**Finding the biaxial strain in the (001) plane that gives CsPbF3 (cubic perovskite) a target in-plane stress**

The question is at which biaxial strain in the (001) plane the in-plane stress of CsPbF3 (cubic perovskite) reaches -1.53 GPa, within 0.20 GPa. This is answered by calculations with PET-OMAD-S in UPET 0.3.1. It should be kept in mind that calculations are possible at -1.5, -0.75, +0.75 and +1.5 % and at no other settings.

At +1.5 %, a value of 1.36 GPa is obtained. The value so far is too high. Since more stretching needs more tensile stress, the next run uses +0.75 %, which gives 0.71 GPa.

The linear estimate based on the last two points is about -1.83 %. Since -1.5 % is the nearest setting that can be used, it was run next and yields -1.67 GPa. That lies within the tolerance, and no further runs were needed.